Here is the question. At which strain along [0001] under uniaxial stress does the density of NbMo3S8 (P-6m2) reach 5.10 g/cm³, within 0.01 g/cm³? We answer it with LDA calculations in SIESTA. Nothing between the listed points is computed. The available settings are -1.5, -0.75, 0, +0.75 and +1.5 %.

We start at -0.75 %. The result is 5.20 g/cm³. The value came out too high. What we know is that stretching a crystal usually lowers its density. So 0 % is the sensible next step. It gives 5.16 g/cm³.

Right direction, too small a step. We push on to +1.5 %. The result is 5.09 g/cm³. This meets the target 5.10 g/cm³ within the tolerance. No more runs are needed.